### Locating a crystal of required band gap among crystals that contain sodium

Which of 12 crystals that contain sodium has a band gap of 5.04 eV, within 0.20 eV? The band gap is calculated with AM05 in Quantum ESPRESSO, one candidate at a time. The structures used here come from an earlier relaxation with r2SCAN. Known mean atomic masses of the candidates:

```
candidate       structure  mean atomic mass (u)
Na3TlF6             Fm-3m                  38.7
Na3YF6              Fm-3m                  27.2
NaCdAgSiS4            I-4                  49.9
NaCu4Se3S            P3m1                  60.7
NaCu4SeS3            P3m1                  50.3
NaAgO        half-Heusler                  49.0
Na3GaF6             Fm-3m                  25.3
NaAgO              I4/mmm                  49.0
Na2TaNbO6           Fm-3m                  41.6
K2NaTaNb2O9            Pm                  40.8
Na3InF6             Fm-3m                  29.8
NaNbO3               Amm2                  32.8
```

For crystals that contain sodium, earlier results suggest that a higher mean atomic mass usually comes with a smaller band gap, so the choice follows that trend.

The calculation for NaAgO (half-Heusler), the first candidate, gives a band gap of 0.00 eV.

The last value is too low. Choosing a lower mean atomic mass leads to Na3YF6, with a mean atomic mass of 27.2 u, which gives 5.44 eV.

Linear estimate from the last two results: the target should lie at a mean atomic mass near 28.8 u. The closest remaining candidate is Na3InF6, with 29.8 u. Its result is 4.95 eV.

Since this value is within the tolerance of the target, the crystal is the one sought, found after three runs.